The question is which of 9 crystals that contain selenium has a minimum direct gap of 3.3 eV, within 0.1 eV. The minimum direct gap is calculated for one candidate at a time with LDA in ABINIT. Before these calculations, all structures were relaxed with PBEsol. The following table lists each candidate with its mean atomic mass.

| candidate | structure | mean atomic mass (u) |
|---|---|---|
| Pb2SeS | P3m1 | 131.4 |
| BaSeO4 | F-43m | 46.7 |
| MgZnSe2 | P3m1 | 61.9 |
| Zn4Se3S | P-4m2 | 66.3 |
| Cd2SeS | P3m1 | 84.0 |
| HfSe2 | P2_1/c | 112.1 |
| Cd4Te3Se | P-4m2 | 113.9 |
| ZrSeO | half-Heusler | 62.1 |
| Cd2SeS | R3m | 84.0 |

Earlier results for crystals that contain selenium show a trend. Those with a higher mean atomic mass mostly have a smaller minimum direct gap. This guides the choice of candidate.

First, ZrSeO is calculated. It gives 1.3 eV. This is below the target. The next candidate should have a lower mean atomic mass. The choice is BaSeO4 (46.7 u), which gives 3.3 eV. With this result the search is complete after two runs. This crystal is the answer.